**Search of crystals of three elements for a wanted effective hole mass**

A crystal with an effective hole mass of 0.223 mₑ, within 0.050 mₑ, was sought among 11 crystals of three elements. The effective hole mass was calculated for one candidate after another with LDA in GPAW 26.7.0. The crystal structures had been relaxed with rev-vdW-DF2 before these calculations were made. The minimum direct gap of each candidate is known from earlier calculations and is listed below.

| candidate | minimum direct gap (eV) |
|---|---|
| Mo2Te3Se (P-6m2) | 0.6 |
| Mo2SeS3 (P2_1/m) | 1.3 |
| PtSnS4 (P3m1) | 1.3 |
| Ge2TeS (R3m) | 0.6 |
| Zr2SeS3 (P3m1) | 0.9 |
| GeSnS2 (Pmn2_1) | 1.1 |
| AlB5N6 (Cm) | 2.8 |
| Ge3SnO4 (Pm) | 1.6 |
| SrSnF4 (P4/nmm) | 3.5 |
| GeSnS2 (P2_1/m) | 1.0 |
| Hf2Se3S (Cm) | 0.4 |

The candidates were chosen with the help of earlier results for crystals of three elements, in which a larger minimum direct gap mostly goes together with a larger effective hole mass.

The search was started with Mo2Te3Se, which gave 1.481 mₑ. Too high a result was obtained, and the next candidate, Hf2Se3S, was picked for its smaller minimum direct gap of 0.4 eV. Its result is 0.247 mₑ. This crystal is therefore the one that was looked for, and the search was ended there.